Looking through films that contain silicon for a crystal of the right work function

Out of 13 films that contain silicon, which one has a work function of 4.803 eV, to within 0.040 eV? I calculated the candidates one by one with PBE in CP2K 2026.2. From earlier calculations, the mean nearest-neighbour distance of each candidate is already known:

| candidate | crystal structure | film | mean nearest-neighbour distance (Å) |
|---|---|---|---|
| WSi2(0001) | P6_422 | 6.6 Å | 2.5311 |
| NiPdSiGe(110) | Pmm2 | 7.0 Å | 2.4477 |
| ZrTiSi2(010) | – | 8 Å, Zr at the surface | 2.6330 |
| NbSi2(0001) | P6_422 | 6.6 Å | 2.5888 |
| ZrTiNi2Si4(100) | – | 8 Å, Zr at the surface | 2.4114 |
| Si4GeC(11-20) | P3m1 | 5.5 Å | 2.1134 |
| TiPdSi2(100) | Pmn2_1 | 9.8 Å | 2.5149 |
| WMoSi4(100) | – | 8 Å, Si at the surface | 2.5440 |
| Pd2SiGe(001) | P2_1 | 16.1 Å | 2.4646 |
| TiSi(100) | Cmmm | 3.6 Å | 2.6753 |
| CoNiSi(001) | Pnma | 10.5 Å | 2.2967 |
| CoSi2(110) | fluorite | 9.5 Å | 2.3103 |
| NiSi2(111) | – | 12 Å, Si at the surface | 2.3310 |

In films that contain silicon, the mean nearest-neighbour distance and work function have tended to move in opposite directions in earlier results: a larger mean nearest-neighbour distance mostly means a smaller work function. That guides the search. First up is NiSi2(111), and its work function is 4.463 eV. Too low, so the next choice is Si4GeC(11-20), whose mean nearest-neighbour distance is smaller at 2.1134 Å. The result is 4.820 eV. That is within tolerance, so this crystal is the answer to the search.